**Setting the biaxial strain in the (11-20) plane for a given mean nearest-neighbour distance of Ba6In5N (R-3c)**

For Ba6In5N (R-3c), the biaxial strain in the (11-20) plane is to be found at which the mean nearest-neighbour distance comes to 2.8947 Å, with a tolerance of 0.0030 Å. The runs are done with PBE in VASP. Only the settings -3.6, -2.4, -1.2 and 0 % can be used for the runs.

First, 0 % is tried. This gives 2.9219 Å. Because stretching a crystal usually moves its atoms apart, a value that is too high indicates on which side the next setting should lie. The setting -1.2 % was taken and yielded 2.9053 Å.

About -2.0 % is obtained as a linear estimate from the last two runs. -2.4 % is the nearest setting available, and 2.8885 Å is found there. Since no setting lies between -2.4 % and -1.2 %, and neither of their results is within the tolerance of the target, the search stops here. The target of 2.8947 Å is bracketed by the two results. The closest result is 2.8885 Å, at -2.4 %, and a straight-line estimate gives about -2.0 % for 2.8947 Å.

The table below lists every run described above, in the order in which it was performed.

```
strain (%)  mean nearest-neighbour distance (Å)
0                                        2.9219
-1.2                                     2.9053
-2.4                                     2.8885
```